## Looking through crystals of three elements for a given density

This entry searches 12 crystals of three elements for one with a density of 4.732 g/cm³, allowing 0.200 g/cm³. I calculate candidates in turn with PET-OMat-S, using UPET 0.3.1.

The mean atomic mass of each candidate is already known and is listed below.

```
candidate          mean atomic mass (u)
TaNb2C3 (I4/mmm)                   67.1
AlCoRu (Cmcm)                      62.3
Ta2W2Mo (I4mm)                    165.1
TaVN2 (P-6)                        65.0
Co2SiGe3 (Pn-3m)                   60.6
Ni3Cu3Si2 (R-3m)                   52.9
YAuO2 (P6_3/mmc)                   79.5
TiNb5C5 (Cm)                       52.0
Si14SnPb (P-42m)                   44.9
W2MoO9 (P-3m1)                     50.6
MgSc2Tl (Heusler)                  79.6
MgZn3O4 (Pmm2)                     35.6
```

For crystals of three elements, those whose mean atomic mass is higher have mostly had a density that is higher as well, according to earlier results. That guides which candidate comes next.

The first candidate is Ta2W2Mo, and its density comes out as 16.311 g/cm³. The result is above the target. I turn to a crystal with a lower mean atomic mass, TiNb5C5 (52.0 u), which gives 7.074 g/cm³. Since the value is too high, a lower mean atomic mass is needed. MgZn3O4 has 35.6 u and gives 4.780 g/cm³. The search is complete after three runs, since this crystal is the one that was looked for.